The goal is a minimum direct gap of 3.178 eV, within 0.100 eV, among 10 crystals of four elements. Each candidate is calculated in turn, using PBEsol in the unnamed plane-wave code. The table below lists the mean nearest-neighbour distance for each candidate, as known from earlier calculations.

\begin{tabular}{lrr}
\hline
candidate & structure & mean nearest-neighbour distance (Å) \\
\hline
BaZrGa2O6 & P4/mmm & 2.053 \\
Al3Ga5As4P4 & Cm & 2.383 \\
Li2YInO4 & I-4m2 & 2.195 \\
Al2GaInSe6 & Cm & 2.447 \\
TiCdCu2S4 & I-42m & 2.306 \\
ZnCu2GeS4 & I-4 & 2.267 \\
SrCaAsI & Pmm2 & 2.912 \\
Sr2TiGeO6 & Fm-3m & 2.066 \\
BaCaW2O8 & I-4 & 1.920 \\
ScAl2InO6 & P-3m1 & 1.924 \\
\hline
\end{tabular}

Earlier results for crystals of four elements show that those with a larger mean nearest-neighbour distance mostly have a smaller minimum direct gap. This guides the choice of candidates.

Starting from BaCaW2O8, the calculated minimum direct gap is 4.277 eV. Above target, so we choose a larger mean nearest-neighbour distance. Li2YInO4 (2.195 Å) gives 3.002 eV. A linear estimate based on the last two results gives a mean nearest-neighbour distance of about 2.157 Å. Of the remaining crystals, Sr2TiGeO6 is closest at 2.066 Å, and its result is 2.825 eV. Against expectation, Sr2TiGeO6 took the value away from the target. Clearly more than mean nearest-neighbour distance matters here, and the search goes on. With the result too low, we turn to ScAl2InO6, which has a smaller mean nearest-neighbour distance (1.924 Å). Result: 3.114 eV. ScAl2InO6 meets the target with 3.114 eV, after four runs.